### Tuning the mean nearest-neighbour distance of AlGa2As3 (Imm2) by biaxial strain in the (001) plane

At which biaxial strain in the (001) plane does AlGa2As3 (Imm2) have a mean nearest-neighbour distance of 2.461 Å? Tolerance 0.001 Å. Runs use PBE+D3(BJ) in CP2K. We can compute at -1.6, -0.8, 0, +0.8 and +1.6 % and at no other settings.

First run at -0.8 %: 2.455 Å.

The result is too low. From physics, stretching a crystal usually moves its atoms apart. So the search goes to +0.8 %. It gives 2.468 Å.

A line through the last two points hits the target near -0.06 %. Closest option is 0 %. Got 2.461 Å.

This meets the target of 2.461 Å. Done after three runs.